This page records a search for the biaxial strain in the (001) plane at which the band gap of Mg2GeO4 (I-42d) comes to 3.970 eV, with a tolerance of 0.001 eV. All runs use SCAN in VASP. Structures were not relaxed in these runs but taken from a prior relaxation with HSE06. We can run calculations at -3, -1.5, 0, +1.5 and +3 % and at no other settings.

We start at 0 %, which gives 3.944 eV.

The value is too low, but one run alone does not tell us which way to move. A second run at -1.5 % gives 3.970 eV. The result lies within the tolerance, which ends the search after two runs.